At what pressure is the band gap of SrAs2O6 (P-31m) equal to 6.598 eV, within 0.020 eV? PBE0@PBE calculations in GPAW 26.7.0 give the answer. All geometries come from an earlier relaxation with LDA. Runs are possible only at the following settings: 0, 2, 4 and 8 GPa.

Starting at 0 GPa gives 6.362 eV. Starting at the extreme setting left a value that is too low. Every remaining setting lies on one side. The next run uses 2 GPa and gives 6.478 eV. A straight line through the two latest runs points to about 4.1 GPa. The run at 4 GPa, closest to it, gives 6.586 eV. This meets the target of 6.598 eV within the tolerance, and the search ends after three runs.